r2SCAN calculations in the unnamed code are used to find at which biaxial strain in the (10-10) plane the density of KLuS2 (R-3m) equals 4.888 g/cm³, within 0.020 g/cm³. Calculations can be carried out only at the following settings: -3, -1.5, 0, +1.5 and +3 %.

The search starts at 0 %, which gives 4.678 g/cm³.

It is known that stretching a crystal usually lowers its density. With the current value too low, the search moves to -3 %, and the run returns 4.886 g/cm³.

That result lies within the tolerance, so the search stops here after two runs.